The question is which pressure gives Ag3Sb (Cu3Au type) a lattice parameter a of 4.09 Å, with a tolerance of 0.01 Å. Runs with PBEsol in VASP 6.6.1 settle it. Our calculations admit no settings other than 0, 5, 10, 15 and 20 GPa.

The search opens with a run at 0 GPa. It yields 4.20 Å. The value so far is too high. Since pressure usually shortens the lattice parameters, the next run moves to 5 GPa, which gives 4.14 Å. Drawing a straight line through the last two results, we expect the target at about 9.2 GPa. The nearest setting we can use is 10 GPa, which yields 4.09 Å. The value falls within the tolerance, which concludes the search.